I searched 12 crystals of space group Cmm2 for one with a volume per atom of 12.373 Å³, allowing 0.500 Å³ either way. The volume per atom of each candidate came from a separate PBE calculation in VASP. What we did know from the start is the mean atomic mass of each crystal:

| candidate | mean atomic mass (u) |
|---|---|
| Ni3Pt5 | 143.93 |
| ZrHfTaNbO8 | 55.96 |
| ZrHf2SiO8 | 50.36 |
| Si3Ge2SnC2 | 46.53 |
| Zr3HfNb2Zn6 | 85.85 |
| Zr3HfGe2C2 | 77.68 |
| ZrHfSi2O8 | 37.82 |
| Zr3Ge2PbC2 | 81.27 |
| LuCr2Co2B | 67.94 |
| WMoO6 | 46.97 |
| In4As3P | 89.38 |
| Ti2NbVO8 | 30.63 |

Earlier results for crystals of space group Cmm2 show that those with a higher mean atomic mass mostly have a larger volume per atom. That gives a sensible way to choose which candidate to try.

Starting with Zr3Ge2PbC2, the calculated volume per atom is 22.598 Å³. Too high, so the next choice is a crystal whose mean atomic mass is lower. That is Ti2NbVO8, at 30.63 u, and it comes out at 10.918 Å³. A straight line through the last two results puts the target at a mean atomic mass of about 36.94 u. Of the crystals left, ZrHfSi2O8 comes nearest (37.82 u), and it gives 10.363 Å³. The rule of thumb did not hold for ZrHfSi2O8, whose value moved away from the target. The mean atomic mass is only part of the picture, and the search goes on. Since the value falls short, the next candidate is ZrHf2SiO8, whose mean atomic mass of 50.36 u is higher. The result is 11.542 Å³. From a linear estimate based on the last two results, a mean atomic mass of about 59.20 u is needed. Among the remaining crystals ZrHfTaNbO8, at 55.96 u, is nearest to that. It gives 12.513 Å³. This is close enough to the target of 12.373 Å³, so the search ends here, after five runs.